A search through films with (11-20) faces for a given surface energy

This search covers 14 films with (11-20) faces. The goal is a surface energy of 0.80 J/m², within 0.10 J/m². Candidates are calculated one at a time with PET-OMAD-S in UPET. For each candidate, the mean nearest-neighbour distance is already known from previous calculations. The table collects them.

```
candidate          crystal structure    film  mean nearest-neighbour distance (Å)
InAg2Au(11-20)                  P3m1   6.0 Å                               2.7251
TiTa2NbC4(11-20)                 R3m   4.7 Å                               2.1368
Ga2SbAs(11-20)                   R3m   6.4 Å                               2.4946
SnPb4Se5(11-20)                 R-3m   6.6 Å                               2.8132
LiO(11-20)                  P6_3/mmc   6.3 Å                               1.7179
AlGaInP3(11-20)                 P3m1   6.0 Å                               2.3674
HfB2(11-20)                   P6/mmm  10.9 Å                               2.0072
GaIn3N4(11-20)                   R3m   6.9 Å                               2.0214
Ba2TlPCl2(11-20)               P-6m2   4.4 Å                               2.9747
SiC(11-20)                      R-3m   4.6 Å                               1.6356
Cd2HgSeS2(11-20)                P3m1   8.6 Å                               2.4935
CdGeAsP(11-20)                   R3m   8.2 Å                               2.3630
Be4CdSe2S3(11-20)                R3m   7.2 Å                               2.1104
ZnS(11-20)                  wurtzite   5.8 Å                               2.2637
```

Earlier data on films with (11-20) faces help here. In these, the surface energy is mostly lower where the mean nearest-neighbour distance is larger. This tells us which candidate to try.

We start with Ga2SbAs(11-20). The result is 0.54 J/m².

This is too low. So we pick a crystal with a smaller mean nearest-neighbour distance: AlGaInP3(11-20), with 2.3674 Å. It gives 0.85 J/m².

This is the crystal we were looking for. The search stops here.